This part records a search among 14 crystals of three elements for a volume per atom of 21.418 Å³, within 1.000 Å³. Each candidate was calculated on its own with PET-MAD-S 1.6 in UPET. The table below gives the known mean atomic mass of every candidate.

| candidate | mean atomic mass (u) |
|---|---|
| Co2NiSi6 (P-3m1) | 38.34 |
| YAl4N5 (R-3m) | 26.69 |
| Sc4CN3 (Pm-3m) | 29.23 |
| Ta3SiB2 (P-3m1) | 98.76 |
| V6BiSb3 (R3m) | 87.99 |
| Si2Ge3Sn (Cm) | 65.46 |
| Ge3SnS4 (C2/m) | 58.10 |
| ZrTiS4 (I-4m2) | 44.56 |
| RbPbI3 (Cmcm) | 134.67 |
| Sn2Sb2Te5 (Cm) | 124.33 |
| CdPbS2 (Pmn2_1) | 95.93 |
| SiGeC6 (P-4m2) | 21.60 |
| InAlSb2 (P-4m2) | 96.33 |
| Hf3NbO8 (C222) | 63.03 |

In my earlier results for crystals of three elements, those with a higher mean atomic mass mostly also have a larger volume per atom. I used this to guide the choice, but only within crystals of three elements.

I calculated RbPbI3 first. The result was 44.394 Å³. The value lies above the target, so I went on to Ge3SnS4, whose mean atomic mass is lower (58.10 u). It gave 21.477 Å³. Since this result is within the tolerance, I stopped here. This is the crystal the search was for.